The question here is which of 9 crystals that contain oxygen has a volume per atom of 10.132 Å³, within 0.300 Å³. We calculate the volume per atom one candidate at a time, with MACE-MPA-0+D3(BJ) in MACE. To guide the choice, here is the known mean atomic mass of each candidate.

```
candidate   structure  mean atomic mass (u)
ZrHfO4         P2_1/c                  55.6
ScNbSiGeO8      I-4m2                  30.5
AgAsH4O4         P2/m                  25.1
Al2GeO5          Pnma                  25.8
Sb2O3            Pccn                  58.3
SrZrAl2O6       I-42m                  32.9
SiGe2PbO8        P3m1                  42.4
Ti2SnPb3O9       Cmmm                  65.3
Sc2TaNbO8         I-4                  41.0
```

The search draws on a trend seen in earlier results for crystals that contain oxygen: a higher mean atomic mass mostly comes with a larger volume per atom.

1. To begin, we calculate ZrHfO4 and obtain 12.856 Å³.
2. We need to come down, so we try SiGe2PbO8, whose mean atomic mass of 42.4 u is lower. The calculation gives 22.977 Å³.
3. The rule of thumb did not hold for SiGe2PbO8, whose result moved away from the target. So mean atomic mass alone does not decide it. We need to come down, so we try AgAsH4O4, whose mean atomic mass of 25.1 u is lower. The calculation gives 10.202 Å³.

This is the crystal we were looking for, and the search ends here.